Calculations with PBEsol in VASP are used to determine the thickness of a film with (100) faces at which VO2 (rutile) attains a surface energy of 0.84 J/m², to within 0.01 J/m². Only the settings 4.5, 6.8, 9.1 and 11.3 Å are open to calculation, which means that the value in question has to be located within this fixed set.

Starting at 9.1 Å, one obtains 0.71 J/m². The value is below the target, and a single run leaves open which way to go. A further run is therefore made at 4.5 Å, with the result 0.84 J/m². With this value inside the tolerance, the search comes to an end.